Using LDA in GPAW 26.7.0, we calculate the formation energy of 14 crystals of four elements one by one until one reaches −2.24 eV/atom within 0.10 eV/atom.

The table lists the mean nearest-neighbour distance of each candidate as obtained in earlier calculations.

| candidate | structure | mean nearest-neighbour distance (Å) |
|---|---|---|
| Mg2SnPI3 | P4/mmm | 2.88 |
| Rb2AlInSe4 | I-42m | 2.67 |
| InBPN | P3m1 | 1.80 |
| Cs2TlBiF6 | Fm-3m | 2.48 |
| Al5Ga2In3As10 | Pm | 2.46 |
| In2CuAsSe2 | I-4m2 | 2.48 |
| Al9NiAgIr | P4mm | 2.68 |
| ZrSnPb2O6 | P4/mmm | 2.18 |
| LiAl2AgS4 | I-4 | 2.29 |
| Ba2TaSbO6 | Fm-3m | 2.20 |
| NbVTeS3 | P3m1 | 2.43 |
| In3SbAsP | Imm2 | 2.61 |
| LaLuV2O8 | I-4m2 | 1.79 |
| LaAl2InO6 | R32 | 1.96 |

In earlier results for crystals of four elements, the formation energy is mostly higher where the mean nearest-neighbour distance is larger. This is used to pick candidates.

Mg2SnPI3 comes first and gives −0.74 eV/atom.

This is too high, so next is a crystal with a smaller mean nearest-neighbour distance: Al5Ga2In3As10, with 2.46 Å. It gives −0.35 eV/atom.

Al5Ga2In3As10 goes against the expected trend and lands further from the target, so more than mean nearest-neighbour distance matters here. The search continues. Since the value is too high, we pick LaAl2InO6, whose mean nearest-neighbour distance is smaller at 1.96 Å. The result is −3.09 eV/atom.

Linear estimate from the last two results: mean nearest-neighbour distance about 2.12 Å. Nearest remaining: ZrSnPb2O6, with 2.18 Å, giving −2.23 eV/atom.

This crystal is therefore the one looked for. Search complete after four runs.